Our task is to find the pressure for which the change in volume per atom of NbSiC2 (P6_3mc) comes to -1.9 %, allowing a deviation of 0.2 %. The calculations are done with r2SCAN in the unnamed plane-wave code. The calculations can only be run at the following settings: 4, 8, 12 and 16 GPa.

The first run, at 8 GPa, gives -3.7 %.

We are below the target. To learn which way to go, we need a second run, and at 16 GPa it gives -6.8 %.

A straight line through the last two runs reaches the target at about 3.4 GPa. The nearest available setting is 4 GPa, which gives -1.9 %.

This meets the target within the tolerance, and the search stops here. All together, three runs were made.